## Matching a required formation energy within crystals of space group Cmmm

We calculate the formation energy of 11 crystals of space group Cmmm one by one with PBE in CP2K until one lands within 0.1000 eV/atom of -2.3955 eV/atom.

The table below lists the known mean atomic mass of each candidate.

| candidate | mean atomic mass (u) |
|---|---|
| Zr2Hf2CN3 | 74.18 |
| Zn4SeS3 | 54.58 |
| NbIr2RuO8 | 58.87 |
| VMo3 | 84.70 |
| W2MoS6O3 | 58.67 |
| GeSnTe4 | 116.96 |
| LuSc2Al3O9 | 32.65 |
| TaBiN2Cl2 | 81.47 |
| TiTa | 114.41 |
| BaSrHf2O6 | 67.79 |
| ZrTa | 136.09 |

The choice draws on earlier results for crystals of space group Cmmm: where the mean atomic mass is higher, the formation energy is mostly higher as well. First, TiTa yields 0.0713 eV/atom. The result exceeds the target. We move to a lower mean atomic mass and take Zn4SeS3 (54.58 u), which yields -0.5113 eV/atom. To bring the value down, we pick a crystal with a lower mean atomic mass, LuSc2Al3O9 at 32.65 u. It gives -2.9194 eV/atom. The search ends without a match. The results so far and the search rule put the wanted crystal at a mean atomic mass between 32.65 u and 54.58 u, but no untried candidate falls in that range. The closest result belongs to LuSc2Al3O9, at -2.9194 eV/atom.